Calculations with PBEsol in VASP 6.6.1, one candidate at a time, should find which of 9 crystals of space group P4/mbm has a density of states near the Fermi level of 0.29 states/eV per atom within 0.02 states/eV per atom. Earlier calculations provide the following values of the volume per atom for the candidates.

```
candidate  volume per atom (Å³)
Gd2Pd2Pb                 22.194
Nb3B2                    12.412
V3B2                      9.632
Ta3B2                    12.401
MgSc2Ga2                 19.388
Ga3Ge2                   18.997
NaAsTe2                  26.517
Ti2PdSi2                 14.483
Nb3Ga2                   16.369
```

Earlier results for crystals of space group P4/mbm guide the search. In these crystals, the density of states near the Fermi level is mostly higher when the volume per atom is larger.

We begin with Ga3Ge2 and obtain 0.48 states/eV per atom.

The result lies above the target. We therefore turn to Nb3B2, whose volume per atom of 12.412 Å³ is smaller, and obtain 0.28 states/eV per atom.

The crystal thus fulfils the condition, and the search ends after two runs.